At which pressure does the lattice parameter a of Ni3Pt (Cu3Au type) reach 3.623 Å, to within 0.002 Å? We answer this with PET-OMat-S calculations in UPET. Only the settings 0, 2, 4 and 6 GPa are available for runs.

At 0 GPa, the first result is 3.645 Å. So far the result is too high, and pressure usually shortens the lattice parameters. That points to 4 GPa as the next setting. It gives 3.622 Å. That is within the tolerance, which ends the search after two runs. Between the runs, exactly 3.623 Å is reached at about 3.83 GPa, by interpolation.